# Setting the change in volume per atom of Ni3Pt (Cu3Au type) through the choice of pressure

At which pressure does the change in volume per atom of Ni3Pt (Cu3Au type) come to -2.7 %, within 0.1 %? This is determined with MEAM in LAMMPS 22 Jul 2025. Calculations are available only at 2, 4, 6 and 8 GPa.

The calculation at 4 GPa comes first and gives -1.8 %. Too high, but with one run the direction is unknown. A second run at 6 GPa gives -2.7 %. The target is met at 6 GPa, with -2.7 %, after two runs.